Runs with PBEsol in the unnamed plane-wave code were made to find the biaxial strain in the (100) plane at which MgGeP2 (I-42d) had a density of 3.039 g/cm³, within 0.006 g/cm³. Runs were possible only at the following settings: -2, -1, 0, +1 and +2 %.

The first run, at 0 %, gave 3.007 g/cm³. Because stretching a crystal usually lowers its density, a result that was too low indicated which side to search next. The workflow ran -2 % and obtained 3.069 g/cm³.

From the last two runs, a linear estimate placed the target near -1.0 %. The nearest available setting, -1 %, gave 3.037 g/cm³. The result lay close enough to the target of 3.039 g/cm³, so the search stopped here.

For reference, the runs described above are listed below in the order in which they were made.

```
strain (%)  density (g/cm³)
0                     3.007
-2                    3.069
-1                    3.037
```